This section finds the biaxial strain in the (001) plane that gives Zr2HfN3 (Cmcm) a density of 9.894 g/cm³, within 0.020 g/cm³. All runs used PBEsol as implemented in Quantum ESPRESSO. Only -3, -2, -1 and 0 % are available as settings for the runs.

The run at 0 % gives 9.572 g/cm³. It is known that stretching a crystal usually lowers its density. The result so far was too low, so the next setting was -1 %. This gave 9.726 g/cm³. A straight line through the last two runs reaches the target at about -2.1 %. The nearest available setting is -2 %, which gives 9.884 g/cm³. This meets the target within the tolerance. The search required three runs.